# Selecting a crystal from crystals that contain aluminium by its effective electron mass

An effective electron mass of 0.60 mₑ, within 0.02 mₑ, is the target. The 9 candidates are crystals that contain aluminium, and each is calculated individually with PBEsol in VASP 6.6.1. The band gap of each candidate is known from earlier calculations. The following table lists these values.

| candidate | band gap (eV) |
|---|---|
| Al2GaCu3O6 (C2/m) | 1.627 |
| Zn2AlAgS4 (I-42m) | 1.825 |
| LiAlF4 (Cmmm) | 7.463 |
| Al5BP6 (P3m1) | 0.793 |
| LaScAl2O6 (P2_1/c) | 3.471 |
| Al7InN8 (P4/mmm) | 2.190 |
| MgAl4CdO8 (F-43m) | 3.564 |
| ScAl6GaN8 (Pm) | 3.607 |
| AlIn2N3 (I-4m2) | 0.478 |

Within crystals that contain aluminium, earlier results show a trend. Those whose band gap is larger mostly have an effective electron mass that is larger. This trend guides which candidate is taken next. The first calculation is for AlIn2N3. It yields an effective electron mass of 0.08 mₑ. Since the result is too low, ScAl6GaN8 is chosen next for its larger band gap of 3.607 eV. It yields 0.30 mₑ. Being below the target, this calls for a candidate with a larger band gap. LiAlF4, at 7.463 eV, gives 0.61 mₑ. This crystal is therefore the one that was sought.